## A search among crystals that contain hafnium for a wanted maximum zone-centre phonon frequency without LO shift

There are 10 crystals that contain hafnium to choose from. The aim is a maximum zone-centre phonon frequency without LO shift of 438.00 cm⁻¹, within 20.00 cm⁻¹. Candidates are calculated one after the other with PBEsol in VASP 6.6.1. Earlier calculations give the volume per atom for every candidate. The following table lists them.

```
candidate          volume per atom (Å³)
HfSi2O6 (C2)                     15.534
HfTiSi (P6_3/mmc)                16.198
SrHfSb2Se2 (P4mm)                25.025
BaSrHf2O6 (I-42m)                13.906
MgHfO3 (P4mm)                    13.433
ZrHf3N4 (P4/mmm)                 11.442
KLaHf2S6 (P4/mmm)                23.500
HfV2CN2 (I4/mmm)                  9.783
Hf3VN4 (P4/mmm)                  10.798
Hf3Ge (Pm-3n)                    19.286
```

Among crystals that contain hafnium, a larger volume per atom mostly goes with a lower maximum zone-centre phonon frequency without LO shift. We use this to guide the search. The first candidate is Hf3VN4. Its maximum zone-centre phonon frequency without LO shift comes out as 690.61 cm⁻¹. The value is too high. A larger volume per atom is called for, so HfSi2O6 comes next (15.534 Å³). The result is 1080.73 cm⁻¹. The result for HfSi2O6 moved away from the target, against the rule of thumb. The volume per atom is not all that counts. The search continues. Since the result is above the target, I moved to a larger volume per atom and took SrHfSb2Se2 (25.025 Å³), which gave 175.39 cm⁻¹. A straight line through the two latest results suggests a volume per atom of about 22.272 Å³. Since KLaHf2S6 lies nearest, at 23.500 Å³, it is calculated next. The value is 451.07 cm⁻¹. This crystal meets the requirement, and the search ends.